### A crystal of the required effective electron mass among crystals that contain oxygen

Out of 11 crystals that contain oxygen, the aim was to find one with an effective electron mass of 1.11 mₑ, allowing 0.03 mₑ. Candidates were calculated one after another with WC in Quantum ESPRESSO 7.5.

From earlier calculations, the band gap was available for all candidates, as shown here.

\begin{tabular}{lr}
\hline
candidate & band gap (eV) \\
\hline
YAlO3 (cubic perovskite) & 2.810 \\
MgZn3O4 (Amm2) & 1.207 \\
ScAlO3 (R-3c) & 3.985 \\
K2BaGeO4 (I-4) & 2.869 \\
AlInO3 (R-3) & 2.561 \\
AgPO3 (R3m) & 1.075 \\
Rb2TaNbO6 (Fm-3m) & 1.725 \\
SiO2 (Ama2) & 5.754 \\
YVO4 (I4\_1/amd) & 2.906 \\
AgNO3 (R3m) & 1.440 \\
ZrSO (half-Heusler) & 1.089 \\
\hline
\end{tabular}

For crystals that contain oxygen, earlier results indicated that a larger band gap mostly went with a larger effective electron mass. We used this to choose among the candidates. We began with AgPO3 and obtained 0.42 mₑ. The value lay below the target, so the search moved to a larger band gap. For YVO4, with 2.906 eV, the calculation gave 1.11 mₑ. The result was within the tolerance of the target, which identified this crystal as the one sought.